Among 10 crystals that contain silicon, the one with a band gap of 3.284 eV, within 0.200 eV, was sought. The band gap was calculated for one candidate at a time at the AM05 level with Quantum ESPRESSO 7.5. The crystal structures had been relaxed beforehand with PBEsol.

The following table gives the known mean atomic mass for each candidate.

```
candidate   structure  mean atomic mass (u)
SiGePb2O8        P3m1                 53.59
PtSi             Pnma                111.58
SiO2            I-42d                 20.03
Zr2HfSiO8        C2/m                 43.08
Si2GeN4            Cc                 26.40
ZrHfTiSiO8        I-4                 39.47
SiO2           C222_1                 20.03
PdPtSiGe           Pm                100.55
HfSi2N4            Cc                 41.53
Si9Sn             R3m                 37.15
```

The choice of the next candidate was based on earlier results for crystals that contain silicon, according to which a higher mean atomic mass is mostly accompanied by a smaller band gap.

The calculation for PtSi, chosen as the first candidate, yielded 0.000 eV. As the value was too low, Zr2HfSiO8 was taken next because of its lower mean atomic mass of 43.08 u. A value of 2.562 eV was obtained. According to a linear estimate, the target corresponded to a mean atomic mass of about 23.78 u. The next candidate was Si2GeN4 (26.40 u), which gave 3.364 eV. This crystal is therefore the one that was sought, and the search was ended.